# CdGeAs2 (I-42d): which strain along [110] under uniaxial stress gave the mean nearest-neighbour distance we were after

The question was at which strain along [110] under uniaxial stress the mean nearest-neighbour distance of CdGeAs2 (I-42d) would reach 2.4892 Å, within 0.0008 Å, and we answered it with SCAN calculations in VASP 6.6.1. Only the settings -3, -1.5, 0, +1.5 and +3 % are admissible for the calculations.

At +3 %, the starting point, the calculation gave 2.4967 Å. Since stretching a crystal usually moves its atoms apart, and our value was too high, we went to +1.5 % next. It came out at 2.4966 Å. The direction was right, but we had not gone far enough. We continued to 0 %, which came out at 2.4962 Å. Since the last step had not gone far enough, we went on past it to -1.5 %. That gave 2.4888 Å. This was close enough to 2.4892 Å, so no further runs were needed.

The table below lists every run described above, in the order they were made.

| strain (%) | mean nearest-neighbour distance (Å) |
|---|---|
| 3 | 2.4967 |
| 1.5 | 2.4966 |
| 0 | 2.4962 |
| -1.5 | 2.4888 |